Calculations with PBE+D3(BJ) in VASP are used to find at which biaxial strain in the (100) plane the effective hole mass of PtSn2SeS5 (Cm) comes to 0.492 mₑ, within 0.004 mₑ. Runs could be performed at 0, +1, +2 and +3 % and at no other settings.

Starting at +3 %, the value obtained is 0.545 mₑ.

With the first run placed at the extreme end of the range and its result too high, the search could only move in one direction. +1 % was therefore tried next, giving 0.495 mₑ. The result falls within the tolerance, which concluded the search.